### Search among single layers for a wanted ionisation energy

Which of 11 single layers has an ionisation energy of 6.58 eV, within 0.08 eV? To answer this, the ionisation energy was calculated for one candidate at a time with r2SCAN+rVV10 in VASP. Before these calculations, the structures had been relaxed with PBE+D3(BJ).

Listed below is the band gap for each candidate, as known from earlier calculations.

| candidate | band gap (eV) |
|---|---|
| WMoSe4 | 1.6 |
| Ta2Se5 | 1.0 |
| ZrHf2S6 | 1.5 |
| InS | 2.4 |
| WMoO4 | 1.3 |
| TiBr3 | 0.5 |
| WMoS4 | 1.9 |
| CdCl2 | 4.6 |
| VClO | 0.2 |
| CdHgBr4 | 2.6 |
| ZrS2 | 1.4 |

In earlier results for single layers, a larger band gap usually came with a higher ionisation energy. Candidates were selected with this in mind.

Calculation starts with WMoSe4, which gives 5.42 eV.

Since the value is below the target, the next choice is CdHgBr4, whose band gap is larger at 2.6 eV. The result is 7.37 eV.

Joining the last two results by a straight line gives an estimated band gap of about 2.2 eV, and InS, with 2.4 eV, is the closest candidate left. Its result is 6.71 eV.

Too high. A crystal with a smaller band gap is chosen, WMoS4 (1.9 eV), and gives 6.03 eV.

At the end of the search, no candidate matched. The results so far, combined with the rule that guided the selection, narrow the expected band gap to values between 1.9 eV and 2.4 eV. No candidate left untried falls within these bounds. The closest result, 6.71 eV, was obtained for InS over four runs in total.